Here the question is at which strain along [100] under uniaxial stress the mean nearest-neighbour distance of Ta3Nb3Sn2 (Pmm2) comes to 2.727 Å (within 0.002 Å). Calculations with PET-OMat-S in UPET 0.3.1 provide the answer. Runs are available at -2, -1, 0, +1 and +2 % and at no other settings.

A first run at 0 % returns 2.717 Å. The value so far is too low. Since stretching a crystal usually moves its atoms apart, the next run moved to +1 %, which gave 2.727 Å. This is close enough to 2.727 Å to satisfy the tolerance, and the search stops at this point.